Biaxial strain in the (001) plane required for a target volume per atom of ZnS (rock salt)

Calculations with r2SCAN+D3(BJ) in GPAW determine the biaxial strain in the (001) plane at which the volume per atom of ZnS (rock salt) comes to 15.74 Å³, within 0.02 Å³. Runs can be performed at -2.4, -1.6, -0.8 and 0 % and at no other setting.

Starting at 0 % gives 15.89 Å³.

With the value too high and given that stretching a crystal usually gives it more volume, the next run uses -0.8 %. It gives 15.75 Å³.

This meets the target within the tolerance, and no further runs are needed.